A crystal with the wanted cohesive energy among crystals that contain gallium

I search 8 crystals that contain gallium for a cohesive energy of 3.097 eV/atom, within 0.070 eV/atom. Each candidate gets its own RPA@HF calculation in VASP. For the structures, I rely on relaxations done with r2SCAN before the present calculations. The mean atomic mass is known for all candidates, as listed below.

| candidate | structure | mean atomic mass (u) |
|---|---|---|
| AgGaS2 | P3m1 | 60.4 |
| LiGaO2 | R3m | 27.2 |
| GaP | zinc blende | 50.3 |
| Li3Al2GaO6 | Cm | 20.0 |
| GaAlN2 | P3m1 | 31.2 |
| GaAgO2 | R-3m | 52.4 |
| GaAlN2 | Pmc2_1 | 31.2 |
| Ga2Te3 | Imm2 | 104.4 |

The choice follows a trend from earlier results for crystals that contain gallium: a higher mean atomic mass mostly comes with a lower cohesive energy.

The first candidate is Li3Al2GaO6, with a cohesive energy of 4.779 eV/atom. Since the result lies above the target, I pick AgGaS2, whose mean atomic mass is higher at 60.4 u. It gives 3.052 eV/atom. It falls within the tolerance, so this crystal is the one, found after two runs.